Finding a crystal with a chosen minimum direct gap among crystals of two elements

Which of 8 crystals of two elements has a minimum direct gap of 0.82 eV, within 0.10 eV? We calculate the minimum direct gap one candidate at a time with HSE03 in VASP 6.6.1. The crystal structures used here had been relaxed beforehand with a different method, r2SCAN. The mean atomic mass is already known for every candidate and is listed in the table below.

```
candidate,mean atomic mass (u)
SnO2 (P4_2/nmc),50
ZnSe (wurtzite),72
Bi2O3 (R-3c),93
InAs (wurtzite),95
SnC (zinc blende),65
FeS2 (Pnnm),40
Si5Sn3 (P-43m),62
TiO2 (Pnma),27
```

For crystals of two elements, earlier results indicate that the minimum direct gap is mostly smaller where the mean atomic mass is higher, and the search made use of this.

1. The first calculation, for TiO2, yields 4.58 eV.
2. This is too high, so a crystal with a higher mean atomic mass comes next: Bi2O3, whose mean atomic mass is 93 u. It gives 3.49 eV.
3. The result is above the target, so InAs, with a higher mean atomic mass of 95 u, is calculated next and gives 0.27 eV.

Taken together, the results so far and the rule that guided the search place the wanted crystal at a mean atomic mass between 93 u and 95 u, yet none of the candidates still untried falls in that interval. The closest result came from InAs, at 0.27 eV, and the search ends here after three runs.